### Target band gap of BiVO4 (I4_1/amd): search over the biaxial strain in the (100) plane

The aim is to find the biaxial strain in the (100) plane at which the band gap of BiVO4 (I4_1/amd) reaches 3.81 eV within 0.01 eV. Each run uses HSE06 in VASP. Only the settings -1.6, -0.8, 0, +0.8 and +1.6 % are available for calculation.

Run 1 is at 0 % and gives 3.86 eV. The value is too high. The direction is not yet known, so a further run is made at −1.6 %. It yields 3.76 eV. A straight line through the last two runs reaches the target at about −0.80 %. The nearest available setting is −0.8 %, which gives 3.81 eV. This result matches the target of 3.81 eV within the tolerance. The search ends here, after three runs.